**Zn2TeS (R3m): adjusting the biaxial strain in the (0001) plane to set the density**

To find the biaxial strain in the (0001) plane at which Zn2TeS (R3m) has a density of 5.252 g/cm³ (within 0.010 g/cm³), I ran PBEsol calculations in VASP 6.6.1. The set of possible settings is fixed: -1.6, -0.8, 0, +0.8 and +1.6 %.

I started at 0 %, which gives 5.137 g/cm³.

So far the value is too low. The next setting follows from the fact that stretching a crystal usually lowers its density, which points to -1.6 %. Its result is 5.253 g/cm³. That is within the tolerance, so the search stops here.